# Finding a crystal with a given effective electron mass among crystals of space group P-43m

Which of 8 crystals of space group P-43m has an effective electron mass of 0.454 mₑ, within 0.010 mₑ? Calculations in Quantum ESPRESSO with LDA answer this, one candidate after another. Earlier calculations give the band gap of each candidate. The table lists them.

| candidate | band gap (eV) |
|---|---|
| Al4AsP3 | 1.1 |
| Al4Sb3As | 0.8 |
| Al4SbAs3 | 0.6 |
| Li2Zn3Te4 | 1.4 |
| Zn4TeSe3 | 1.0 |
| Al4As3P | 1.2 |
| SiSn3C4 | 1.7 |
| Ba4Cl5F3 | 5.2 |

For crystals of space group P-43m, earlier results link band gap and effective electron mass. When the band gap is larger, the effective electron mass is mostly larger as well. This guides the search.

First, Zn4TeSe3 is calculated. Its effective electron mass is 0.087 mₑ. Since the result is too low, the next candidate has a larger band gap. It is Ba4Cl5F3, whose band gap is 5.2 eV. The calculation gives 0.455 mₑ. This crystal meets the target within the tolerance. No further candidates are needed.